This section finds, by r2SCAN0 calculations in VASP 6.6.1, the pressure at which the band gap of GaIn3Cu4O8 (P2/m) comes within 0.020 eV of 2.840 eV. The crystal structures were relaxed beforehand with PBEsol. Calculations are available only at 0, 3, 6 and 12 GPa.

The first run, at 0 GPa, gives 2.756 eV.
Run 1 was placed at a boundary setting and returned a value below the target. All remaining candidates lie on one side of it. The next run, at 6 GPa, returned 2.935 eV.
A straight line through the last two runs reaches the target at about 2.8 GPa. The nearest available setting is 3 GPa, which gives 2.853 eV.
This is within the tolerance of the target, and the search ends.